**Crystals that contain silver: finding a crystal by its mean nearest-neighbour distance**

The question: which of 14 crystals that contain silver has a mean nearest-neighbour distance of 2.82 Å, within 0.02 Å? The mean nearest-neighbour distance is calculated with PET-OMAD-S in UPET, for one candidate at a time.

The mean atomic mass of each candidate is known in advance. Here it is.

```
candidate           mean atomic mass (u)
KNa3Ag8S6 (Cm)                      64.6
KIn6Ag4 (P-6m2)                    105.4
Mg4AgAu3 (Im-3m)                    99.5
Ag2AuCl3 (P-3m1)                    86.5
Hf2Ag (I4/mmm)                     155.0
GaAg2Si2B (P-6m2)                   58.7
AlInAg2Te4 (I-4)                   108.5
LuAg2B6 (Cmmm)                      50.6
In2CuAgSe4 (I-4)                    89.6
Ag3SBr (R32)                        87.1
Ag3Pt (Cu3Au type)                 129.7
K4AlAgSn2 (C2/m)                    66.1
In2CuAgS4 (I-4)                     66.2
AgPt (P4/mmm)                      151.5
```

We use a rule from earlier results for crystals that contain silver. A higher mean atomic mass usually comes with a larger mean nearest-neighbour distance. This guides the choice. We begin with GaAg2Si2B. It gives 2.41 Å. Too low. The next candidate should have a higher mean atomic mass. We take KIn6Ag4 (105.4 u), which gives 2.90 Å. Drawing a straight line through the last two results suggests a mean atomic mass of about 97.8 u. Next is Mg4AgAu3, which comes nearest with 99.5 u. It returns 2.82 Å. So this crystal is the one sought. We stop here.